The aim is to find the pressure at which the mean nearest-neighbour distance of NaBiS2 (R-3m) comes to 2.80 Å, within 0.01 Å, using PBE+D3 calculations in CP2K 2026.2. Calculations can be carried out only at the following settings: 0, 1.5, 3 and 4.5 GPa.

The search starts at 1.5 GPa, which gives 2.85 Å. Because pressure usually brings the atoms closer together, a value that is too high indicates which side to search next. The choice is 4.5 GPa, giving 2.80 Å. This is within the tolerance of the target, and the search ends.